PBE calculations in Quantum ESPRESSO 7.5 are used to find the biaxial strain in the (0001) plane at which LiTa2AgO6 (R3) has a density of 8.21 g/cm³, to within 0.02 g/cm³. Only the settings -3, -2, -1 and 0 % are open for runs.

The first run, at 0 %, gives 8.01 g/cm³.
The value so far is too low. Since stretching a crystal usually lowers its density, the next setting is -1 %, which gives 8.11 g/cm³.
Drawing a straight line through the last two results gives about -2.0 %. -2 % is the nearest setting and yields 8.22 g/cm³.
This meets the target within the tolerance, and no further runs are needed.